The target is a lattice parameter a of 9.81 Å for Cs2PbCl6 (Fm-3m), within 0.05 Å. We calculate with PBE in Quantum ESPRESSO to locate the pressure that gives it. Runs are available at 0, 1.5, 3 and 6 GPa and at no other setting.

A first calculation at 0 GPa gives 10.82 Å. It is known that pressure usually shortens the lattice parameters. As the present result is too high, the search continues with 3 GPa and finds 10.14 Å. The change points the right way but falls short. We go on to 6 GPa and obtain 9.83 Å. This is within the tolerance, so the search ends.